Finding the share of Te replaced by Se for a target lattice parameter a in Zn3CdTe4 (P-43m)

The workflow varies the share of Te replaced by Se for Zn3CdTe4 (P-43m). It stops when the calculated lattice parameter a is within 0.020 Å of 5.970 Å. All runs use PET-OMAD-S in UPET. Runs are possible only at the following settings: 0, 25, 50, 75 and 100 %.

Run one uses 100 %. It yields 5.748 Å. The first run used the setting at one end of the range, and its value is too low. Only settings on one side of it remain. The next run uses 75 %. It gives 5.858 Å.

The linear estimate through the two latest points is 50 %. Rounded to an available setting, this is 50 %. The calculation there gives 5.967 Å. The result is close enough to the target. The search finishes after three runs.